The question is which of the 14 crystals of space group P2_1/c reaches a band gap of 0.946 eV within 0.200 eV. Each candidate gets its own calculation with WC in GPAW 26.7.0. Before these calculations, all crystal structures had been relaxed with r2SCAN.

Known beforehand is the mean atomic mass of every candidate:

```
candidate,mean atomic mass (u)
SiGeO4,27.45
Ca3WO6,40.01
Pt5Se4,143.48
IrP2,84.72
NaTeHO4,30.80
FeAsSe,69.91
NaHSeO4,23.85
TaSeN,91.31
IrBi2,203.39
LiBO2,12.44
CuBO2,26.59
CaMg2WO6,36.85
MnHO2,21.99
GeSnO4,42.56
```

Among crystals of space group P2_1/c, those with a higher mean atomic mass mostly have a smaller band gap. Earlier results show this. The search uses it. The search starts with NaTeHO4, whose band gap is 2.492 eV. That is too high. The next candidate has a higher mean atomic mass. It is IrP2, at 84.72 u, and it gives 0.617 eV. A straight line through the last two results puts the target at a mean atomic mass of about 75.26 u. Of the candidates left, FeAsSe is closest, at 69.91 u. It gives 0.451 eV. FeAsSe moved the result the wrong way despite its mean atomic mass. The mean atomic mass does not decide everything. The search continues. With the result too low, GeSnO4 is chosen next for its lower mean atomic mass of 42.56 u. It gives 0.858 eV. Its value meets the target of 0.946 eV. This is the crystal that was looked for.